### Tuning the density of ZnPbTe2 (I4/mcm) by changing the pressure

The task was to find the pressure that brought the density of ZnPbTe2 (I4/mcm) to 8.03 g/cm³, within 0.03 g/cm³. Each run was an AM05 calculation done in SIESTA. We could only run calculations at 0, 1, 2, 3 and 4 GPa, so we limited the search to these settings.

We started at 0 GPa and got 7.86 g/cm³.

At this point the value was too low. We knew that pressure raises the density, so we chose 2 GPa as the next setting, on the side that this pointed to. It gave 8.19 g/cm³.

A linear estimate from the last two runs put the target near 1.0 GPa. We used 1 GPa, the closest setting we could take, and obtained 8.04 g/cm³.

That was close enough, and the search ended here.